We are looking for a crystal with a density of 5.353 g/cm³, within 0.300 g/cm³, among 11 crystals of space group P3m1 that contain nickel. The density of each candidate is calculated with MACE-MPA-0 in MACE 0.3.16, one by one. The table below gives the mean atomic mass, which is known for all candidates:

| candidate | mean atomic mass (u) |
|---|---|
| MnCoNi | 58 |
| Ni2Ir5Si2Ge2 | 116 |
| NiIr | 125 |
| CoNi2Ru | 69 |
| Co3Ni2Pd | 67 |
| Co2NiPt | 93 |
| CoNiPtSi6 | 53 |
| CoNi2Cu3 | 61 |
| Ni2CuSn | 75 |
| Al2CoNi | 43 |
| Al3NiCu | 41 |

Earlier results for crystals of space group P3m1 that contain nickel offer a useful guide: those with a higher mean atomic mass mostly have a higher density as well.

We start with Co3Ni2Pd, which comes out at 9.377 g/cm³. The result is above the target, so we turn to a crystal with a lower mean atomic mass, namely Al3NiCu (41 u), which gives 4.747 g/cm³. A linear estimate from the last two results points to a mean atomic mass near 44 u. Of those still untested, Al2CoNi is closest at 43 u, and it comes out at 5.502 g/cm³. So this is the crystal we set out to find, and it took three runs to get there.